We want to know the pressure for which the lattice parameter a of MgSiAs2 (I-42d) comes to 5.887 Å within 0.002 Å. Calculations with r2SCAN+D3(BJ)-ATM, carried out in the unnamed plane-wave code, will tell us. For this task, the runs have been set up at 0, 0.5, 1 and 2 GPa and at no other settings.

The first calculation, at 0 GPa, yields 5.897 Å.

Our current result is too high, and we know that pressure usually shortens the lattice parameters. This tells us which side of the range to search, and the next run, with 0.5 GPa, gives 5.887 Å.

This lies within the tolerance of the target, so the search ends here.